PBEsol calculations in GPAW 26.7.0 are used to find the biaxial strain in the (001) plane at which PtMo3 (Pm-3n) has a density of states near the Fermi level of 1.062 states/eV per atom, to within 0.005 states/eV per atom. Calculations can be done at -2, -1, 0, +1 and +2 % only.

Starting at 0 %, the result is 1.025 states/eV per atom. Below target. To find the direction, a second run at -2 %: 0.958 states/eV per atom. From a linear estimate, the target lies at about +1.1 %. Running the nearest setting, +1 %: 1.046 states/eV per atom. The last two points put the target near +1.5 % on a straight line. Run at +2 %, the nearest available, gives 1.061 states/eV per atom. That is near enough to 1.062 states/eV per atom, so the search ends after four runs.